### Finding a target maximum zone-centre phonon frequency without LO shift among crystals that contain silicon

Which of 12 crystals that contain silicon has a maximum zone-centre phonon frequency without LO shift of 1157 cm⁻¹, within 20 cm⁻¹? This is answered by calculating the maximum zone-centre phonon frequency without LO shift of one candidate at a time, with PBE in the unnamed plane-wave code.

Listed below is the mean nearest-neighbour distance for each candidate, known from calculations carried out earlier.

| candidate | mean nearest-neighbour distance (Å) |
|---|---|
| Si7C (Pmm2) | 2.15 |
| IrSi (P2_13) | 2.48 |
| SiGe3 (P2/m) | 2.43 |
| SiPb3Se (P3m1) | 2.88 |
| SiGe (P-6m2) | 2.42 |
| SiGe2 (fluorite) | 2.69 |
| TiNbSi2Ge2 (F222) | 2.60 |
| Si14GeC (P-42m) | 2.24 |
| SiO2 (P4_12_12) | 1.62 |
| VSi2 (Fddd) | 2.47 |
| NiPtSiGe (P2_1/m) | 2.39 |
| HfWSiC (Pmmm) | 2.41 |

Within crystals that contain silicon, previous results show an opposite trend between the two properties: as the mean nearest-neighbour distance increases, the maximum zone-centre phonon frequency without LO shift mostly decreases. The next candidate is chosen with this in mind.

The first candidate is IrSi, and its maximum zone-centre phonon frequency without LO shift comes out as 339 cm⁻¹.

To bring the result up, the search picks a crystal with a smaller mean nearest-neighbour distance: SiO2 (1.62 Å). It gives 1166 cm⁻¹.

This crystal fits the search, and no further candidates are needed.